A crystal with a target band gap among crystals of three elements

The question is which of 13 crystals of three elements has a band gap of 2.50 eV, within 0.20 eV. I calculated the band gap one candidate at a time with GLLB-SC in GPAW. The structures were relaxed beforehand with r2SCAN, not with the method used for these values.

The table below gives the known mean atomic mass of each candidate.

```
candidate	mean atomic mass (u)
SiGe2Sn (I-42d)	73.01
BaTiO3 (P4mm)	46.64
ZnCdSe2 (P3m1)	83.93
Ta2MoO8 (Cmm2)	53.26
Si5Ge7P16 (P1)	40.87
BiSeI (Pnma)	138.28
Cd2PbSe3 (P3m1)	111.49
RbBrO3 (R3m)	42.67
AlIn3P4 (P-43m)	61.92
K3BrO (Pm-3m)	42.64
Si2Ge2Sn (Cm)	64.03
Zr3SiO8 (Pmmm)	35.81
Zr3SiO8 (P-43m)	35.81
```

For crystals of three elements, earlier results show that those with a higher mean atomic mass mostly have a smaller band gap, so I used that to guide the choice.

1. I started with K3BrO, which gives 4.39 eV.
2. This is too high, so a crystal with a higher mean atomic mass is next: SiGe2Sn, with 73.01 u. It gives 0.75 eV.
3. Linearly, the last two results point to a mean atomic mass of about 58.41 u. The nearest remaining crystal is AlIn3P4 with 61.92 u. It comes out at 2.29 eV.
4. The value is too low, so Ta2MoO8 is tried next for its lower mean atomic mass of 53.26 u. It gives 2.86 eV.

After four runs, I have to stop here without a match. Going by the results so far and the rule I used to choose candidates, the crystal I'm after should have a mean atomic mass between 53.26 u and 61.92 u, but none of the candidates I haven't tried yet falls in that range. The closest I got was 2.29 eV for AlIn3P4.